How the share of Sb replaced by P controls the mean nearest-neighbour distance of KMgSb (P4/nmm)

The question here is at which share of Sb replaced by P the mean nearest-neighbour distance of KMgSb (P4/nmm) reaches 3.0045 Å, within 0.0100 Å, and we answer it with PET-OMAD-S calculations in UPET. We're limited here, because the only settings available for a run are 0, 25, 50, 75 and 100 %.

The first run is at 100 %, and it comes out at 2.8779 Å.
An extreme setting was tried first, and its value is too low. The search therefore moves to the remaining side, starting with 50 %, which yields 2.9504 Å.
The step was in the right direction but too small. At 0 %, further on, we get 3.1340 Å.
From the last two runs, a straight line suggests about 35 %. So 25 % is next, being the nearest we have, and it comes out at 3.0011 Å.
So we have hit the target of 3.0045 Å within the tolerance, and it took four runs in total.